The question is which biaxial strain in its plane brings the maximum zone-centre phonon frequency without LO shift of NbReS4 (single layer) to 437.74 cm⁻¹, with a tolerance of 1.00 cm⁻¹. It is answered with PBEsol calculations in GPAW. The available settings are limited to 0, +1.2, +2.4 and +4.8 %.

The search begins at +1.2 %, which gives 445.42 cm⁻¹. The value is too high. A single run gives no direction, so a second run follows at 0 %, giving 451.97 cm⁻¹. A linear estimate based on the last two runs gives roughly +2.6 %. The next run uses +2.4 %, nearest to that, and yields 438.33 cm⁻¹. This is within the tolerance, and the search ends here.